Finding the pressure that gives Ta2WMoS8 (P3m1) a chosen mean nearest-neighbour distance

For Ta2WMoS8 (P3m1), the question is which pressure gives a mean nearest-neighbour distance of 2.4252 Å within 0.0007 Å. It is answered with PBE+D3(BJ) calculations, run in VASP. Only the settings 0, 1, 2 and 3 GPa are available for runs.

Starting at 1 GPa, the calculation gives 2.4303 Å. It is known that pressure usually brings the atoms closer together. As the value obtained so far is too high, the search moves to 2 GPa, and the result there is 2.4266 Å. Moving on in the same direction, the next run at 3 GPa gives 2.4231 Å. Between 2 GPa and 3 GPa, two neighbouring settings, the result passes the target of 2.4252 Å, yet neither run lands within the tolerance. The best available setting is 2 GPa, which gives 2.4266 Å. Joining the two results with a straight line suggests about 2.4 GPa.